The strain along [0001] under uniaxial stress at which TiCoSi (P-62m) reaches the transverse strain I was after

For TiCoSi (P-62m), I searched for the strain along [0001] under uniaxial stress that sets its transverse strain to 0.517 %, within 0.050 %, using PET-OMat-S in UPET. Only the following settings could be computed: -1.5, -0.75, +0.75 and +1.5 %.

I began with +1.5 %, which gives -0.505 %. So far the value was too low. It is well established that a crystal that is stretched in one direction usually shrinks across it, so the next setting to try was -0.75 %, and it gave 0.263 %. The linear estimate from the last two runs is about -1.49 %. The nearest setting I can use is -1.5 %, which gives 0.540 %. Since this is within the tolerance, there was no need for another run.